Among 13 films that contain copper, one with a surface energy of 0.975 J/m² within 0.030 J/m² is sought. Candidates are calculated one after the other with EAM using LAMMPS.

Earlier calculations provide the mean nearest-neighbour distance for every candidate. These values are collected below.

```
candidate        crystal structure    film  mean nearest-neighbour distance (Å)
Cu3AgPt(11-20)                 R3m   6.8 Å                               2.5416
CoCu(100)                     C2/m  12.1 Å                               2.4965
CuAg(110)                   P4/nmm   4.0 Å                               2.5419
Cu5Au2(100)                   C2/m  13.1 Å                               2.5237
Cu4Ag3Pt(11-20)                R3m   5.4 Å                               2.5691
Cu5W(10-10)                 P6_322   7.8 Å                               2.4906
Al2Cu(100)                  I4/mcm  12.0 Å                               2.5118
Cu3AgPt2(010)                 Amm2   7.4 Å                               2.5866
CuAu3(311)              Cu3Au type   4.8 Å                               2.5172
Al4Cu(110)                    Immm   9.0 Å                               2.6471
Ni2Cu3(001)                   C2/m  15.9 Å                               2.4927
AlCuAg2(11-20)                P3m1   5.7 Å                               2.6368
Cu9Au2Pt(0001)               P-3m1   6.4 Å                               2.5843
```

Earlier results for films that contain copper show that those with a larger mean nearest-neighbour distance mostly have a lower surface energy. This tendency guides the choice of candidates here.

1. The first candidate is AlCuAg2(11-20), with a surface energy of 1.208 J/m².
2. This value is too high, so a crystal with a larger mean nearest-neighbour distance is considered next: Al4Cu(110), whose mean nearest-neighbour distance is 2.6471 Å. It gives 0.979 J/m².

With this result, the crystal sought has been found, the target of 0.975 J/m² having been met after two runs.